Problem: from 12 elemental crystals, find a crystal with a longitudinal speed of sound of 17.91 km/s (tolerance 0.10 km/s). The longitudinal speed of sound is computed with optB86b-vdW in VASP 6.6.1 for one candidate at a time.

Values of mean nearest-neighbour distance, known from earlier calculations, are as follows for each candidate.

| candidate | structure | mean nearest-neighbour distance (Å) |
|---|---|---|
| Os | hcp | 2.686 |
| C | diamond | 1.546 |
| Au | fcc | 2.914 |
| Sn | P6_3/mmc | 2.850 |
| Fe | bcc | 2.428 |
| Ge | P6_3/mmc | 2.491 |
| Ge | diamond | 2.496 |
| Ge | I4/mmm | 2.487 |
| Ni | fcc | 2.466 |
| W | bcc | 2.739 |
| Co | fcc | 2.465 |
| Ag | fcc | 2.891 |

For elemental crystals, earlier results suggest that a larger mean nearest-neighbour distance usually comes with a lower longitudinal speed of sound, so the choice follows that trend.

We start with Ge (I4/mmm), which gives 4.47 km/s.

This is too low, so a crystal with a smaller mean nearest-neighbour distance is taken next: C, with 1.546 Å. It gives 17.90 km/s.

Its result lies within the tolerance, so this is the crystal that was looked for.